Let us find, among 15 point defects in crystals that contain caesium, one whose defect formation energy is 3.7 eV within 0.3 eV. We calculate the candidates one by one with PBE in the unnamed code. Earlier calculations give the maximum shift of a host atom for each candidate, as listed here.

| candidate | crystal structure | defect | max. shift of a host atom (Å) |
|---|---|---|---|
| CsInWMoO8 | P3m1 | O vacancy (site 2 of 4), cell of 35 atoms | 0.26 |
| CsRb4Ca2As3 | I4/mmm | As vacancy (4-fold site), cell of 29 atoms | 0.12 |
| Cs4PtIrF12 | P-3m1 | H interstitial, cell of 37 atoms | 0.67 |
| Cs2SnI6 | Fm-3m | Cs interstitial, cell of 37 atoms | 1.92 |
| Cs2MoCl6 | Fm-3m | Cs interstitial, cell of 37 atoms | 1.87 |
| CsNaH2O2 | Pm | Na interstitial, cell of 49 atoms | 1.02 |
| Cs2MnTe2 | Ibam | Te vacancy, cell of 29 atoms | 0.34 |
| Cs2HgPdI6 | I4/mmm | Hg-on-Pd antisite, cell of 40 atoms | 0.24 |
| CsKPdBr4 | Pmmm | Pd vacancy, cell of 27 atoms | 0.34 |
| Cs2PtCl6 | Fm-3m | Cs vacancy, cell of 35 atoms | 0.07 |
| CsAgO | I4/mmm | Cs-on-Ag antisite, cell of 36 atoms | 0.53 |
| Cs2Rb2BrCl3 | Pmm2 | Cs vacancy (site 2 of 2), +0.8% biaxial strain in the (100) plane, cell of 31 atoms | 0.44 |
| CsCu2I3 | Cmcm | Cs interstitial, cell of 25 atoms | 1.34 |
| Cs4PBr | R-3m | P vacancy, cell of 23 atoms | 0.27 |
| Cs2CoNiCl6 | P-3m1 | Cl vacancy, cell of 29 atoms | 0.21 |

Earlier results for point defects in crystals that contain caesium show that those with a larger maximum shift of a host atom mostly have a lower defect formation energy. We use this to guide the choice. The first candidate is the Na interstitial in CsNaH2O2. Its defect formation energy comes out as 0.5 eV. Since the result is too low, the As vacancy in CsRb4Ca2As3 comes next. Its maximum shift of a host atom of 0.12 Å is smaller. The calculation gives 3.6 eV. This crystal fits the target, and the search is done.